The question: at which biaxial strain in the (110) plane does the volume per atom of InAgPt6 (P4/mmm) reach 16.36 Å³, within 0.03 Å³? Calculations with MACE-MPA-0 in MACE 0.3.16 answer it. Only the settings -2, -1, 0, +1 and +2 % are open to us.

The starting point is 0 %. There the value is 16.29 Å³. At this point the value is too low. A known fact helps here: stretching a crystal usually gives it more volume. It points the search toward +2 %. The value for +2 % is 16.62 Å³. The results at 0 % and +2 % bracket the target. We try +1 %, which lies between them. The result is 16.44 Å³. The search ends without a match. Settings 0 % and +1 % sit next to each other. Their results enclose 16.36 Å³. Neither is close enough. The best run is 0 %, giving 16.29 Å³. A linear estimate places the target at about +0.5 %.